Using LAMMPS with rigid-ion Morse, runs at several settings were made to find the biaxial strain in the (11-20) plane at which the density of Sc2Zn2O5 (P6_3/mmc) is 4.497 g/cm³, within 0.006 g/cm³. Only the settings -2.25, -1.5, -0.75 and 0 % were available for the runs.

The search begins at 0 %, where the result is 4.484 g/cm³. It is known that stretching a crystal usually lowers its density. As the current value was too low, this pointed towards -1.5 %, and that run returned 4.546 g/cm³. As the target is somewhere between the results at -1.5 % and 0 %, a run at -0.75 %, between the two, was made next, and the result is 4.515 g/cm³. Neither -0.75 % nor 0 % meets the tolerance, although the target of 4.497 g/cm³ lies between their results and the two settings are neighbours. The closest result is 4.484 g/cm³, from 0 %. Drawing a straight line between both results gives about -0.31 % for the target.

The following table brings together each of these runs, listed in the order they were done.

```
strain (%)  density (g/cm³)
0                     4.484
-1.5                  4.546
-0.75                 4.515
```